## Search among crystals of space group Fd-3m for a target density

Search over 11 crystals of space group Fd-3m for a density of 3.8 g/cm³, within 0.1 g/cm³. Method: PET-MAD-S 1.6. Program: UPET. One candidate per run. The mean atomic mass is known for all candidates and is given here.

```
candidate  mean atomic mass (u)
LiZn                         36
SrCaF4                       34
Zn3O4                        37
AlTlO2                       66
CsW2O6                       66
RbOs2O6                      62
Zr3N4                        47
La2Zr2O7                     52
MgHgTe2                     120
RbW2O6                       61
ZrHfH4                       46
```

Earlier results for crystals of space group Fd-3m show that a higher mean atomic mass mostly goes with a higher density. This guides the choice.

Starting with ZrHfH4 gives a density of 8.4 g/cm³. That is too high. So the next candidate has a lower mean atomic mass: LiZn, with 36 u. It gives 4.2 g/cm³. A straight line through the last two points meets the target near a mean atomic mass of 35 u. Among those left, SrCaF4 is nearest with 34 u. Its result is 3.8 g/cm³. That matches 3.8 g/cm³. Search done after three runs.